At which pressure does W3MoS8 (P-6m2) reach a lattice parameter c of 23.1390 Å, within 0.0500 Å? We answer that by running SevenNet-0+D3(BJ) calculations in SevenNet. We can only run it at 0, 1.5, 3 and 6 GPa, so those are the settings to pick from.

We start at 0 GPa and get 24.0450 Å. So far the result is too high. The physics helps here: pressure usually shortens the lattice parameters. Following that, we pick 3 GPa, which comes out at 23.4535 Å. The linear estimate from the last two runs puts the target at about 4.6 GPa. At 6 GPa, the nearest option, we get 23.1402 Å. This result meets the target within the tolerance, and with three runs made, we're finished.